### On the biaxial strain in the (001) plane required for a given mean nearest-neighbour distance of CdSe (zinc blende)

Calculations with PBEsol, performed in VASP 6.6.1, are used to determine the biaxial strain in the (001) plane at which CdSe (zinc blende) attains a mean nearest-neighbour distance of 2.645 Å, to within 0.001 Å. The set of settings at which calculations were possible is limited to 0, +0.8, +1.6 and +2.4 %.

The starting point is 0 %, for which the calculation returns 2.637 Å.

At this stage the result is too low. It is known that stretching a crystal usually moves its atoms apart, and the search therefore moves to +0.8 %. This setting gives 2.641 Å.

A straight line through the last two results reaches the target at about +1.60 %. The nearest available setting is +1.6 %, which gives 2.645 Å.

The result is therefore within the tolerance, and the search concludes.